Finding the share of Co replaced by Ni at which the bulk modulus of Fe3Co5 (Amm2) is 159 GPa, within 1 GPa, took several EAM calculations in LAMMPS, which I describe below. The settings open to us are 20, 60, 80 and 100 %, and no other values can be run.

The first setting was 60 %, with a result of 149 GPa.

Since the result was too low and one point alone gives no direction, I added a run at 20 %, which came out at 159 GPa.

Since this lies within the tolerance, the search was complete after two runs.